Pressure and the minimum direct gap of ScGaO3 (R32)

We seek the pressure at which ScGaO3 (R32) has a minimum direct gap of 4.23 eV, within 0.02 eV. The answer comes from PBEsol+D3(BJ) calculations in the unnamed code. The calculations can be done at 0, 4, 8 and 16 GPa only.

The search begins at 0 GPa, with a result of 4.04 eV.

The search started from an extreme setting. That run gave a value that was too low. All remaining settings therefore lie on one side. The next choice was 8 GPa, which gave 4.24 eV.

The result lies within the tolerance. No further runs are needed.

Between the runs, the value should equal 4.23 eV at about 7.60 GPa.